We search for the share of Ge replaced by Si that brings the band gap of ZnGeN2 (Pna2_1) to 3.66 eV within 0.08 eV, using PBE+D3(BJ) in CP2K. These calculations use structures previously relaxed with LDA. The available runs cover 0, 25, 50, 75 and 100 % and no settings in between.

Starting at 25 %, the result is 2.53 eV. The value falls short of the target. A single run gives no direction, so we try 75 % next and get 3.32 eV. The straight line through the two latest runs hits the target at about 97 %. We take 100 %, the nearest setting, and obtain 3.67 eV. This is close enough to 3.66 eV to meet the tolerance, so no further runs follow.

The runs described above appear below in chronological order.

| share replaced (%) | band gap (eV) |
|---|---|
| 25 | 2.53 |
| 75 | 3.32 |
| 100 | 3.67 |